The task: find the strain along [001] under uniaxial stress at which YNbO4 (P2_1/c) has a transverse strain of 0.40 %, to within 0.08 %. We compute with PET-OMAD-S in UPET. The set of possible settings consists of -2.4, -1.2, +1.2 and +2.4 % and nothing in between.

We begin with +1.2 %. The result is -0.41 %. We know that a crystal that is stretched in one direction usually shrinks across it. With the current value too low, this points to -1.2 %, which yields 0.40 %. That is close enough to the target 0.40 %, and the search ends. It takes two runs in total.